Which of 12 crystals of space group Pm that contain tin has a volume per atom of 17.4 Å³, within 0.4 Å³? This is answered by calculating the volume per atom of one candidate at a time, with PBEsol in Quantum ESPRESSO 7.5. Below, the candidates are listed with their mean atomic mass, which did not need to be calculated for the search.

```
candidate,mean atomic mass (u)
HfGeSn2O8,51.4
Si6GeSn,45.0
HgSnTeSe,131.5
ZrTiSnPb3O9,68.2
CuAg5Sn2,105.0
GeSn2N4,52.3
ScZnAlSnN4,39.0
Ge2SnN4,45.7
Si2GeSnO8,31.3
In2Ag2Au3Sn3,139.2
ZnAl2SnN4,36.8
Cu3Ag3Sn2,94.0
```

Among crystals of space group Pm that contain tin, earlier results suggest that a higher mean atomic mass mostly goes with a larger volume per atom. The search uses this to choose the next candidate.

The first candidate is HgSnTeSe, and its volume per atom comes out as 27.0 Å³. To bring the result down, the search picks a crystal with a lower mean atomic mass: GeSn2N4 (52.3 u). It gives 14.8 Å³. A linear estimate from the last two results places the target near a mean atomic mass of 69.2 u. The closest remaining candidate is ZrTiSnPb3O9, at 68.2 u. It gives 13.6 Å³. Contrary to the rule of thumb, ZrTiSnPb3O9 moved the result away from the target. The mean atomic mass alone does not decide the outcome, and the search goes on. To bring the result up, the search picks a crystal with a higher mean atomic mass: Cu3Ag3Sn2 (94.0 u). It gives 16.1 Å³. Drawing a straight line through the last two points gives a mean atomic mass of roughly 107.4 u for the target, and the nearest remaining candidate, CuAg5Sn2 (105.0 u), yields 17.4 Å³. It matches the target of 17.4 Å³, so the search ends here.